The goal is a volume per atom of 13.126 Å³, within 0.009 Å³, for Al7NiPt2Ru4 (P4mm), and the setting we vary is the strain along [110] under uniaxial stress. All runs use PBEsol in VASP. Only the settings -2.4, -1.6, -0.8 and 0 % are available for runs, so the search is limited to these.

At 0 %, the first calculation yields 13.257 Å³. Our current value is too high. Physics points the way here: stretching a crystal usually gives it more volume. Following that, we moved to -1.6 % and obtained 13.156 Å³.

The linear estimate from the last two runs is about -2.08 %. The closest setting we can use is -2.4 %, which yields 13.109 Å³. We have to stop here without a match. The settings -2.4 % and -1.6 % sit next to each other, and their results bracket the target of 13.126 Å³, but both miss it by more than the tolerance allows. The better one is -2.4 %, at 13.109 Å³, and a straight line between them crosses the target near -2.11 %.